# Matching a wanted band gap among crystals that contain antimony

Which of 11 crystals that contain antimony has a band gap of 4.0 eV, give or take 0.1 eV? To answer this, we calculate the band gap of one candidate after another, using HSE06@PBE in GPAW. The crystal structures used here had been relaxed beforehand with PBE.

Below you find the mean atomic mass of each candidate, taken as known before the search starts.

| candidate | mean atomic mass (u) |
|---|---|
| NaSb (P2_1/c) | 72 |
| Zn3WPb3Sb2O14 (P321) | 64 |
| Na2TaSbO6 (P2_1/c) | 44 |
| GaAlSb2 (R3m) | 85 |
| Al2Ga2InSb5 (Imm2) | 92 |
| BiSbTe3 (Cc) | 143 |
| Al5GaSb4AsP (Pm) | 66 |
| NbSbO4 (Pnna) | 46 |
| Ca2TaSbO6 (I4/m) | 48 |
| Ba2AgSb (Heusler) | 126 |
| Al2SbAs (P-4m2) | 63 |

Earlier results for crystals that contain antimony show that those with a higher mean atomic mass mostly have a smaller band gap, and we use this to guide the choice of candidates.

We start with Zn3WPb3Sb2O14, whose band gap comes out as 3.6 eV.

Because the value is below the target, we look for a lower mean atomic mass and take Al2SbAs (63 u). Its result is 1.3 eV.

The result for Al2SbAs moved away from the target, against the rule of thumb, so the mean atomic mass is not all that counts. We continue the search. Because the value is below the target, we look for a lower mean atomic mass and take Na2TaSbO6 (44 u). Its result is 4.5 eV.

Too high. A crystal with a higher mean atomic mass should bring us closer, so we try Ca2TaSbO6 with 48 u, which gives 2.8 eV.

The result lies below the target. Following the rule of thumb, we pick a crystal whose mean atomic mass is lower, namely NbSbO4 (46 u), and obtain 4.0 eV.

This matches the target of 4.0 eV, so the search stops after five runs.